Searching crystals that contain indium for a target formation energy

This section searches 13 crystals that contain indium for a formation energy of -0.874 eV/atom within 0.090 eV/atom. Each candidate is calculated in turn with PBE+U in VASP 6.6.1. The table below collects the volume per atom of every candidate from earlier calculations.

```
candidate            volume per atom (Å³)
CaMnInF7 (C2/c)                     15.43
Ca2In2NiO6 (I4/mmm)                 13.51
Gd3In2As4 (Pnnm)                    27.16
Ba2InCoO5 (Imma)                    16.08
Mn6InO8 (R-3m)                      15.25
EuInAg5 (Pnma)                      21.83
Ba2CrInO5 (Ima2)                    16.68
Gd3InAu2Pt (Pnma)                   23.92
GdMgIn3Pt (Pmma)                    22.78
Sr4In2Fe2O9 (Fmmm)                  16.43
RbInNi2F10 (Pmma)                   13.42
V2In2Tl2O7 (P-3m1)                  19.00
Gd12In3Fe2 (I4/mmm)                 28.55
```

The choice follows a trend from earlier results for crystals that contain indium: where the volume per atom is larger, the formation energy is mostly higher as well.

1. We begin with Sr4In2Fe2O9, which gives -2.346 eV/atom.
2. The result is too low. A larger volume per atom points to Gd3InAu2Pt, with 23.92 Å³, and the calculation gives -0.871 eV/atom.

This crystal is the one the search looks for, so it ends here.